# Finding the biaxial strain in the (0001) plane at which LaYAl2O6 (R32) attains a chosen band gap

I sought the biaxial strain in the (0001) plane at which the band gap of LaYAl2O6 (R32) reaches 6.608 eV within 0.009 eV, using HSE06@PBE calculations in GPAW 26.7.0. For the geometries, I used structures relaxed beforehand with a different method, PBE. Calculations can be carried out only at the following settings: -1.5, -0.75, 0, +0.75 and +1.5 %.

The initial calculation at 0 % resulted in 6.675 eV. With the result above the target and no direction yet known, I tried +1.5 % next, which gave 6.706 eV. The value moved away from the target. I therefore reversed direction and ran at -0.75 %, obtaining 6.607 eV. The result agrees with the target within the tolerance, and the search was complete after three runs.